The goal is a maximum atomic spin moment of 2.99 μB, within 0.10 μB, among 13 crystals that contain cadmium. Each candidate is calculated in turn, using PBE in FLEUR MaX-R8.1.

Known values of the density of states near the Fermi level, taken from earlier calculations, are given for all candidates in the table.

```
candidate,DOS within 0.2 eV of the Fermi level (states/eV per atom)
ZnCdFeNi (Pmm2),0.6
MnCd2Cu (P4/mmm),0.6
Mn3CdTe4 (P-3m1),0.6
Mn2Cd2Te3Se (P3m1),0.3
GdCdHgPt (F-43m),0.6
CdCo2Hg (Heusler),2.0
AlCdCoRu (P4mm),1.0
Mn2CdHg (Heusler),0.6
MnCdTe2 (P-3m1),0.3
Mn6Cd2CN (P4/mmm),0.7
CdFe2Hg (Heusler),1.9
Pr3CdC (Pm-3m),5.8
CdCo3N (Pm-3m),0.9
```

Guiding the search is a trend seen earlier in crystals that contain cadmium, whose members with a higher density of states near the Fermi level mostly show a smaller maximum atomic spin moment.

We start with GdCdHgPt, which gives 6.98 μB. Above target, so we choose a higher density of states near the Fermi level. Pr3CdC (5.8 states/eV per atom) gives 2.10 μB. Since the result falls short, the next pick has a lower density of states near the Fermi level: CdCo2Hg at 2.0 states/eV per atom, yielding 1.17 μB. Contrary to the rule of thumb, CdCo2Hg moved further from the target. Density of states near the Fermi level alone does not decide the outcome, and we carry on. Since the result falls short, the next pick has a lower density of states near the Fermi level: CdCo3N at 0.9 states/eV per atom, yielding 1.10 μB. Against expectation, CdCo3N took the value away from the target. Clearly more than density of states near the Fermi level matters here, and the search goes on. With the result too low, we turn to Mn6Cd2CN, which has a lower density of states near the Fermi level (0.7 states/eV per atom). Result: 2.96 μB. That matches the target of 2.99 μB, and the search among crystals stops here.